### Finding the biaxial strain in the (001) plane at which SiO2 (rutile) reaches a wanted maximum zone-centre phonon frequency without LO shift

For SiO2 (rutile), we ask which biaxial strain in the (001) plane gives a maximum zone-centre phonon frequency without LO shift of 1023.6 cm⁻¹, with a tolerance of 7.0 cm⁻¹, and answer it with non-SCC DFTB runs in DFTB+. Runs can be performed at -1.5, 0, +1.5 and +3 %, but not at any intermediate setting.

The first calculation, at 0 %, yields 1064.4 cm⁻¹. The value is above the target. A second run at +1.5 % is needed to find the direction, and gives 1019.2 cm⁻¹. This is within the tolerance, so the search ends here after two runs.